For 9 crystals that contain niobium, the aim is to find one with a band gap of 1.953 eV (tolerance 0.090 eV). The band gap was obtained one candidate at a time, using mBJ in VASP. All structures were relaxed with PBEsol before these calculations were carried out. The known values of mean atomic mass for all candidates are given in the following table.

```json
[
  {"candidate": "Y2TaNbO8", "structure": "C2", "mean atomic mass (u)": 48.3},
  {"candidate": "ScNbPb2O6", "structure": "Pmm2", "mean atomic mass (u)": 64.8},
  {"candidate": "LiNbO3", "structure": "C2/m", "mean atomic mass (u)": 29.6},
  {"candidate": "Na2TaNbO6", "structure": "P4/m", "mean atomic mass (u)": 41.6},
  {"candidate": "LiTaNbHO6", "structure": "R3", "mean atomic mass (u)": 37.8},
  {"candidate": "NbInSi2O8", "structure": "I-4m2", "mean atomic mass (u)": 32.7},
  {"candidate": "Ba2ScNbO6", "structure": "Amm2", "mean atomic mass (u)": 50.9},
  {"candidate": "Y2TaNbO8", "structure": "P1", "mean atomic mass (u)": 48.3},
  {"candidate": "NbBiO4", "structure": "Cmmm", "mean atomic mass (u)": 61.0}
]
```

Earlier results for crystals that contain niobium indicate that those with a higher mean atomic mass mostly have a smaller band gap, and the choice was guided by this.

Starting with Y2TaNbO8 (P1), a value of 3.761 eV is found. Too high a value is obtained, so the search moves to a higher mean atomic mass. NbBiO4, at 61.0 u, gives 1.988 eV. The search therefore stops here, since this is the crystal that was sought.